Biaxial strain in the (0001) plane and the in-plane stress of MnSnO3 (R-3)

For MnSnO3 (R-3), the question was at which biaxial strain in the (0001) plane its in-plane stress would equal 8.09 GPa, within 0.80 GPa. It was answered with PBE calculations run in SIESTA. Only -3, -1.5, +1.5 and +3 % were available as settings for the runs.

The starting point was -3 %, where the value came out as -8.92 GPa. At this point the result was too low. It is known that more stretching needs more tensile stress, so the search moved to -1.5 %. This gave -4.37 GPa. From the last two runs, a linear estimate placed the target near +2.6 %. The closest setting that could be used was +3 %, where the value was 8.01 GPa. Since this lay within the tolerance, the search was complete.